Matching a target volume per atom in SnO (P4/nmm) by varying the biaxial strain in the (001) plane

The biaxial strain in the (001) plane is sought at which the volume per atom of SnO (P4/nmm) reaches 17.00 Å³, within 0.02 Å³. This is answered by calculations with LDA in CP2K 2026.2. Only the settings 0, +0.5, +1 and +1.5 % are available for runs.

First, 0 % is tried. It gives 16.66 Å³.

+1 % is chosen next. The reason is that the current value is too low and stretching a crystal usually gives it more volume. The run at +1 % gives 16.88 Å³.

From a linear estimate, the target is expected near +1.55 %. So +1.5 % is used, as the closest setting. The result is 16.99 Å³.

With this, the tolerance is met after three runs. No further runs are made.